**Screening of crystals of space group P2_1/m for a target minimum direct gap**

The search covers 8 crystals of space group P2_1/m, with the aim of finding a minimum direct gap of 3.0 eV (tolerance 0.1 eV). Candidates were calculated one after another with PBEsol in SIESTA 5.4.2. The calculations used crystal structures that had been relaxed with PBE. For all candidates, the mean atomic mass is already known and is given in the following table.

| candidate | mean atomic mass (u) |
|---|---|
| CaMgH4 | 11.4 |
| ZrTiS4 | 44.6 |
| GeSn2N4 | 52.3 |
| Ge2SiN4 | 32.8 |
| ZrTiO4 | 33.8 |
| TaNbO5 | 50.6 |
| PbSeO3 | 66.8 |
| Si2GeN4 | 26.4 |

For crystals of space group P2_1/m, earlier results indicate that the minimum direct gap tends to be smaller when the mean atomic mass is higher. This was used to select the next candidate.

1. Starting with PbSeO3, the minimum direct gap comes out as 2.6 eV.
2. To raise the result, a candidate with a lower mean atomic mass was selected: GeSn2N4, with 52.3 u. It gives 0.3 eV.
3. The result for GeSn2N4 moved away from the target, contrary to the rule of thumb, so the mean atomic mass alone does not determine the outcome. The search was continued. Since the value falls short of the target, CaMgH4 was taken next because of its lower mean atomic mass of 11.4 u. The result is 3.0 eV.

This crystal is the one sought, and the search ends after three runs.